Among 15 crystals that contain phosphorus, we look for a bulk modulus of 46.66 GPa. A deviation of up to 4.00 GPa is accepted. Candidates are calculated one by one with MACE-MPA-0, using MACE.

We already know the formation energy of every candidate from earlier calculations. Here they are.

| candidate | structure | formation energy (eV/atom) |
|---|---|---|
| CaMgV2P4 | P4/mmm | -0.3423 |
| Ga3CuP2Se2 | P-4m2 | -0.4552 |
| AlIn3Sb3P | Pmm2 | -0.1512 |
| Al12BiSb4AsP6 | Cm | -0.3293 |
| Ga3InSbAs2P | Pm | -0.2249 |
| AlInSbP | P-4m2 | -0.2187 |
| NbVPC | R3m | -0.6036 |
| Ga2In6SbAsP6 | Cm | -0.2378 |
| In3B2Sb4P | R3m | 0.2470 |
| Ga2B3P3N2 | Cm | -0.1761 |
| In3As2P | Imm2 | -0.2464 |
| Ta2NbP3 | Pmc2_1 | -0.5474 |
| BaFe2SbP | I4mm | -0.4959 |
| AlGa5P4N2 | Cm | -0.3357 |
| TaNb3P4 | Pm | -0.4514 |

Earlier results for crystals that contain phosphorus show that a higher formation energy mostly goes with a lower bulk modulus. This guides the choice.

1. We start with Ta2NbP3. The result is 145.79 GPa.
2. Above the target. Next candidate: Ga2B3P3N2, with a higher formation energy of -0.1761 eV/atom. Result: 73.32 GPa.
3. The result is above the target. Next: a crystal with a higher formation energy, namely AlIn3Sb3P (-0.1512 eV/atom). Result: 46.77 GPa.

So this is the crystal we were looking for.